**Setting the mean nearest-neighbour distance of LiMg (CsCl type) by adjusting the pressure**

The task is to find the pressure that brings the mean nearest-neighbour distance of LiMg (CsCl type) to 2.95 Å within 0.01 Å. I use PET-OMAD-S in UPET 0.3.1 for each run. Runs are only possible at 0, 1.5, 3 and 6 GPa.

The first run, at 6 GPa, gives 2.79 Å. The result is too low. I know that pressure usually brings the atoms closer together, so the next setting is 3 GPa. It gives 2.86 Å. A linear estimate from the last two runs puts the target at about -0.9 GPa. I use the nearest setting, 0 GPa, and obtain 2.95 Å. This satisfies the tolerance, so no further run is needed.